Our aim was to identify, among 11 crystals that contain nitrogen, a crystal with a density of 4.671 g/cm³ to within 0.200 g/cm³. Each candidate's density was calculated in turn with PET-OMat-S+D3(BJ) in UPET 0.3.1. We started from the known mean atomic mass of all candidates, given in the table below.

| candidate | mean atomic mass (u) |
|---|---|
| GaInN2 (R3m) | 53 |
| Ga4PN3 (Imm2) | 44 |
| ZrSi5N8 (I-4) | 25 |
| Al2B3PN4 (Imm2) | 17 |
| HgH4C3I2N (P-1) | 46 |
| Sc3Ga2N5 (I4/mmm) | 34 |
| Sc5AlGaN7 (Cm) | 30 |
| Y2Sc3Al3N8 (Cm) | 32 |
| GaIn2N3 (P-3m1) | 57 |
| Hf5GeN8 (R-3m) | 77 |
| Al3Ga4InN8 (R-3m) | 37 |

Within crystals that contain nitrogen, earlier results show the mean atomic mass and the density rising together for the most part, with a higher mean atomic mass mostly meaning a higher density, and this informed the order of the search.

For GaInN2, the first candidate, the density turned out to be 6.484 g/cm³.

With the value above the target, we moved to Sc3Ga2N5, whose mean atomic mass of 34 u is lower, and found 5.346 g/cm³.

The last two results, joined by a straight line, suggest a mean atomic mass of about 23 u. The nearest remaining candidate is ZrSi5N8 (25 u), for which we found 3.869 g/cm³.

Following a straight line through the previous two results, we looked for a mean atomic mass near 30 u. The best match left was Sc5AlGaN7, with 30 u, and it gave 4.693 g/cm³.

This is the crystal that was sought, so the search ended here after four runs.